## Adjusting the share of Ag replaced by Cu to set the volume per atom of CdAg2I4 (I-42m)

We sought the share of Ag replaced by Cu at which CdAg2I4 (I-42m) had a volume per atom of 35.79 Å³, within 0.30 Å³, and answered the question with HSE06 in VASP. Only the settings 0, 25, 50, 75 and 100 % were open to calculation.

Starting at 50 %, the calculation gave 37.12 Å³. The value was too high. Since one run alone did not indicate the direction, a second one followed at 0 %, giving 40.02 Å³. By a linear estimate through the last two points, the target lay at about 73 %. At 75 %, the nearest setting that could be used, the result was 35.65 Å³. With this value inside the tolerance, the search was complete after three runs.